One candidate at a time, r2SCAN+rVV10+SOC calculations in the unnamed plane-wave code give the minimum direct gap of 8 crystals of two elements, until one reaches 1.313 eV within 0.030 eV.

The table lists the formation energy of every candidate, taken from earlier calculations.

```
candidate,structure,formation energy (eV/atom)
MoTe2,P6_3/mmc,-0.297
SrCl2,fluorite,-2.926
MoS2,P6_3/mmc,-1.068
InI,Cmcm,-0.712
MoSe2,R3m,-0.752
PbSe,Cmcm,-0.543
MoSe2,P6_3/mmc,-0.753
MoTe2,R3m,-0.293
```

Earlier results for crystals of two elements show that those with a higher formation energy mostly have a smaller minimum direct gap. This guides the choice among the candidates. Starting with MoSe2 (R3m), we obtain a minimum direct gap of 1.456 eV. The result is above the target. We turn to InI, whose formation energy is higher at -0.712 eV/atom, and obtain 1.331 eV. This crystal is therefore the one sought, and the search ends after two runs.